We screened 13 crystals of space group P3m1 for a maximum zone-centre phonon frequency without LO shift of 193.32 cm⁻¹, within 30.00 cm⁻¹, by calculating one candidate at a time with SevenNet-l3i5 in SevenNet. The bulk modulus of each candidate, known from earlier calculations, is listed below.

| candidate | bulk modulus (GPa) |
|---|---|
| ZrTi2Nb3N6 | 272.62 |
| Ti2NbAs2C | 144.55 |
| In2CO | 94.43 |
| TaWC | 220.26 |
| TiNb2CN2 | 263.95 |
| Si8Ge3Sn | 74.48 |
| GaInSb2 | 34.57 |
| Al3NiRh | 151.09 |
| CuAuSnBi | 75.77 |
| Si5GeSn2 | 58.06 |
| ZnCdO2 | 109.84 |
| Mg4SiGeO8 | 111.72 |
| InB3N4 | 230.53 |

Candidates were chosen according to earlier findings for crystals of space group P3m1, in which a higher bulk modulus mostly accompanied a higher maximum zone-centre phonon frequency without LO shift.

For Al3NiRh, calculated first, the maximum zone-centre phonon frequency without LO shift came out as 344.42 cm⁻¹. To lower the result, we selected ZnCdO2, whose bulk modulus of 109.84 GPa was lower, and obtained 524.30 cm⁻¹. Against the expected tendency, ZnCdO2 gave a value further from the target. The bulk modulus was therefore not the only factor, and the search went on. To lower the result, we selected GaInSb2, whose bulk modulus of 34.57 GPa was lower, and obtained 176.86 cm⁻¹. The search among crystals ended here, as this candidate matched the target within the tolerance.